To find which of 10 crystals of space group R3m that contain hydrogen reaches a minimum direct gap of 1.3 eV within 0.1 eV, calculations with r2SCAN in VASP are made candidate by candidate. For each candidate, earlier calculations give the mean nearest-neighbour distance shown in the table.

| candidate | mean nearest-neighbour distance (Å) |
|---|---|
| SrSbH | 2.136 |
| SrAsH | 1.947 |
| K2HN | 1.793 |
| LiHO | 1.293 |
| InGe3H3O6 | 1.407 |
| LuGe3H3O6 | 1.410 |
| BaPH | 1.910 |
| SrPH | 1.857 |
| BaAsH | 1.999 |
| BaSbH | 2.185 |

For crystals of space group R3m that contain hydrogen, earlier results indicate that the minimum direct gap is mostly smaller where the mean nearest-neighbour distance is larger. The search uses this as a guide.

First comes InGe3H3O6, with a minimum direct gap of 2.7 eV. Too high a result calls for a larger mean nearest-neighbour distance, and K2HN, with 1.793 Å, gives 1.3 eV. The crystal thus meets the target within the tolerance, and the search ended.